Determination of the strain along [0001] under uniaxial stress that yields a prescribed mean nearest-neighbour distance in Zr2Hf2N3 (R3m)

The strain along [0001] under uniaxial stress at which the mean nearest-neighbour distance of Zr2Hf2N3 (R3m) reaches 2.2444 Å, within 0.0005 Å, is sought here by calculations with PBEsol in VASP. The settings considered here are restricted to -1.6, -0.8, 0, +0.8 and +1.6 %.

Starting at -1.6 %, the calculation gives 2.2374 Å. It is known that stretching a crystal usually moves its atoms apart. With the current value too low, the calculation was therefore repeated at 0 %, which yielded 2.2422 Å.

From a straight line through the two most recent results, the target is expected at about +0.73 %. The run is made at +0.8 %, the nearest available setting, and gives 2.2446 Å. The target is thus reached within the tolerance, and the search was completed after three runs.